# The minimum direct gap of MgZn2O3 (Cm) as a function of biaxial strain in the (100) plane

Target: a minimum direct gap of 1.518 eV for MgZn2O3 (Cm), within 0.010 eV. Setting: biaxial strain in the (100) plane. Method: LDA in SIESTA. The structures come from an earlier relaxation with r2SCAN. Calculations are available only at 0, +1.2, +2.4 and +3.6 %.

The first run, at 0 %, gives 1.578 eV. The search began at an end of the available settings. That result exceeds the target. The next candidate is +2.4 %, on the only side left. It yields 1.425 eV.

A straight line through the last two runs reaches the target at about +0.9 %. The nearest available setting is +1.2 %. It gives 1.516 eV. This value is close enough to 1.518 eV. The search is complete after three runs.

The table below lists all runs in the order in which they were made.

```
strain (%)  minimum direct gap (eV)
0                             1.578
2.4                           1.425
1.2                           1.516
```